## Matching a wanted net spin moment per atom within a set of films with (100) faces that contain palladium

We search among 11 films with (100) faces that contain palladium for one with a net spin moment per atom of 1.191 μB. A difference of 0.030 μB is allowed. Each candidate is calculated in turn with PBEsol in VASP. We already have the mean nearest-neighbour distance for all candidates from earlier calculations. They are listed below.

| candidate | crystal structure | film | mean nearest-neighbour distance (Å) |
|---|---|---|---|
| Co3Pd2Ir(100) | – | 8 Å, Ir at the surface | 2.4286 |
| Ni3Pd2(100) | C2/m | 3.7 Å | 2.4651 |
| Co3NiPd2(100) | – | 8 Å, Ni at the surface | 2.3845 |
| Co3CuPd2(100) | – | 8 Å, Cu at the surface | 2.4086 |
| NiPd(100) | C2/m | 8.5 Å | 2.5001 |
| Co2Pd(100) | Immm | 3.9 Å | 2.3774 |
| FeNi2Pd(100) | I4/mmm | 3.6 Å | 2.4291 |
| Ni4Pd(100) | C2/m | 10.8 Å | 2.4083 |
| Co6Pd(100) | C2/m | 11.7 Å | 2.3752 |
| Ni3Pd2Pt(100) | – | 13 Å, Pt at the surface | 2.5160 |
| NiPdPt3(100) | – | 8 Å, Ni at the surface | 2.5751 |

The mean nearest-neighbour distance helps us here. In earlier results for films with (100) faces that contain palladium, crystals with a larger mean nearest-neighbour distance mostly had a smaller net spin moment per atom.

The first candidate is Ni3Pd2Pt(100). Its net spin moment per atom comes out as 0.546 μB.

The result is too low. A crystal with a smaller mean nearest-neighbour distance should help. We choose Co3CuPd2(100), at 2.4086 Å, and get 1.021 μB.

The value is below the target. Next comes Co2Pd(100), whose mean nearest-neighbour distance is smaller at 2.3774 Å. The result is 1.406 μB.

Linear estimate puts the mean nearest-neighbour distance at about 2.3948 Å, so Co3NiPd2(100) (2.3845 Å) is next. It gives 1.175 μB.

It is within the tolerance, so the search ends with this crystal.